For Zn2CdSeS2 (P3m1), we look for the biaxial strain in the (0001) plane at which the strain normal to the plane equals −1.741 % within 0.200 %. Each run uses PBEsol in VASP. The calculations cover only the settings -2.4, -1.2, +1.2 and +2.4 %.

We begin at −2.4 % and obtain 1.660 %.

The value so far is too high. Since a crystal that is stretched in a plane usually gets thinner across it, the next run moves to −1.2 %, which gives 0.824 %.

From a linear estimate through the last two points, the target lies at about +2.5 %. At +2.4 %, the closest available setting, the calculation gives −1.635 %.

The value falls within the tolerance, which concludes the search.